**Search among crystals that contain magnesium for a crystal with a prescribed maximum zone-centre phonon frequency without LO shift**

Among 11 crystals that contain magnesium, we searched for one with a maximum zone-centre phonon frequency without LO shift of 186.7 cm⁻¹, within 20.0 cm⁻¹, calculating one candidate at a time with MACE at the MACE-MPA-0 level.

The bulk modulus of each candidate is known from earlier calculations and is listed in the following table.

| candidate | bulk modulus (GPa) |
|---|---|
| MgSnSeC (R3m) | 53.8 |
| MgZnGa2In2O8 (Pm) | 146.6 |
| Sr2MgReS6 (Fm-3m) | 57.0 |
| Mg2Pb (antifluorite) | 32.6 |
| MgZn3Se4 (Cm) | 52.7 |
| Mg4VN4 (P-43m) | 127.7 |
| Mg4TiSiO8 (F-43m) | 160.7 |
| Mg2ZnCdTe4 (R3m) | 36.6 |
| MgMn2GaNi4 (R-3m) | 138.3 |
| Mg3InB (Pm-3m) | 56.1 |
| SrMgTe2 (P4/mmm) | 37.4 |

Earlier results for crystals that contain magnesium show that those with a higher bulk modulus mostly have a higher maximum zone-centre phonon frequency without LO shift. This guides the choice among the candidates.

Calculated first, MgMn2GaNi4 has a maximum zone-centre phonon frequency without LO shift of 325.4 cm⁻¹. Being too high, this led us to a candidate with a lower bulk modulus, namely Mg4VN4 (127.7 GPa), for which the calculation gives 577.9 cm⁻¹. For Mg4VN4, the result moved away from the target rather than toward it, indicating that more than the bulk modulus is at play. As the result is too high, Mg2Pb was taken next because of its lower bulk modulus, 32.6 GPa, and it gives 187.8 cm⁻¹. This crystal is therefore the one that was looked for, and the search ends after three runs.